# Finding the pressure at which CdPtH6 (R-3) reaches a target minimum direct gap

Using LDA in GPAW, we search for the pressure at which the minimum direct gap of CdPtH6 (R-3) equals 2.11 eV within 0.01 eV. You can only run the calculation at the following settings: 0, 1.5, 3 and 6 GPa.

We start at 6 GPa and get 1.95 eV. With 3 GPa, the next run gives 2.05 eV. This is the only direction left, because the first run used the last setting at one end of the range and its value was too low. A straight line through the last two runs reaches the target at about 1.2 GPa. The nearest available setting is 1.5 GPa, which gives 2.11 eV. We are within the tolerance now, so the search stops here after three runs.